The aim was to find the pressure at which the volume per atom of Ca (fcc) reached 40.8 Å³, within 0.2 Å³. Each run was a PET-MAD-S 1.6 calculation in UPET 0.3.1. The settings open to the runs were limited to 0, 0.5, 1 and 2 GPa.

The first run, at 0 GPa, gave 43.1 Å³.

At this point the result was too high. It is known that pressure lowers the volume per atom, so the search moved to 1 GPa. This gave 40.9 Å³.

This met the target within the tolerance. In all, two runs were made.